We look for a crystal with a volume per atom of 17.9 Å³, give or take 0.5 Å³, among 12 crystals that contain tantalum. The calculations use PBE in VASP 6.6.1 and are done for one candidate at a time.

To guide the search, we use the mean atomic mass of each candidate, which is already available:

```
candidate  structure  mean atomic mass (u)
TaRu5         P4/mmm                114.38
TaBiO          P-6m2                135.31
Ti2Ta           Immm                 92.23
TaRu2         P6/mmm                127.70
TaN            Pm-3m                 97.48
TaAlO3         F-43m                 51.19
TaTe       rock salt                154.27
TaPTe         P4/mmm                113.17
NaTaSe2       P4/mmm                 90.47
TaOF          P4/nmm                 71.98
YTaTe2I       P4/mmm                130.39
TaW2Ge3     P6_3/mcm                127.75
```

Among crystals that contain tantalum, a higher mean atomic mass mostly goes with a larger volume per atom, according to earlier results. This helps us choose the next candidate. Starting with TaOF, we find a volume per atom of 10.0 Å³. Too low. We therefore choose TaN, whose mean atomic mass is higher (97.48 u), and find 12.8 Å³. Drawing a straight line through the last two points, we expect the target near a mean atomic mass of 143.93 u. The closest remaining candidate is TaBiO, at 135.31 u, which yields 17.8 Å³. The result fits the target of 17.9 Å³, so this is the crystal we wanted. In all, the search took three runs.